For Cd3Te2Se (P3m1), we want to find the pressure at which the lattice parameter a comes to 4.37 Å, within 0.01 Å. We answer this with calculations using LDA in VASP. To answer this, we work with a short list of settings: 0, 1.5, 3, 4.5 and 6 GPa. No other settings can be used for the runs.

Our first calculation is at 0 GPa, and the result is 4.45 Å. The value so far is too high. We know that pressure usually shortens the lattice parameters, so the next setting should lie on the side this points to. We try 1.5 GPa, which gives 4.41 Å. A linear estimate from the last two runs puts the target at about 3.0 GPa. The nearest setting we can use is 3 GPa, which gives 4.37 Å. Because this is within the tolerance, the search is finished after three runs.